MgGeN2 (R3m): setting the volume per atom by biaxial strain in the (0001) plane

The task for MgGeN2 (R3m) is to find the biaxial strain in the (0001) plane that brings its volume per atom to 12.12 Å³, within 0.03 Å³, using WC calculations in SIESTA. Only -1.6, -0.8, 0, +0.8 and +1.6 % are available as settings for the runs.

Starting point 0 % yields 12.27 Å³.

With the value too high and the fact that stretching a crystal usually gives it more volume, -0.8 % is the next setting to run. It yields 12.11 Å³. Close enough to 12.12 Å³. Done after two runs.